Search over strain along [001] under uniaxial stress for a chosen mean nearest-neighbour distance of InSe (I4/mcm)

The question is which strain along [001] under uniaxial stress brings the mean nearest-neighbour distance of InSe (I4/mcm) to 2.835 Å, within 0.002 Å. Each run uses rev-vdW-DF2 in CP2K 2026.2. Only the settings -3, -2, -1 and 0 % are available for runs.

At 0 %, the result is 2.856 Å. Because stretching a crystal usually moves its atoms apart, a value that is too high points to -1 %. That setting gives 2.845 Å. The last two runs, joined by a straight line, point to about -1.9 %. -2 % is the closest available and gives 2.834 Å. That meets the target of 2.835 Å within tolerance. The search stops here, after three runs.